To find the thickness of a film with (110) faces that brings the minimum direct gap of BaTe (rock salt) to 1.33 eV (within 0.05 eV), I ran a series of PBEsol calculations with GPAW. Only the following settings are available for the runs: 4.9, 9.8, 14.8 and 19.7 Å.

At 9.8 Å the result is 1.71 eV. Too high, but a single run doesn't show the trend. A second run at 19.7 Å gives 1.23 eV.

With the target bracketed by 9.8 Å and 19.7 Å, the next step is 14.8 Å, which gives 1.36 eV. That meets the target within the tolerance, and the search ends here.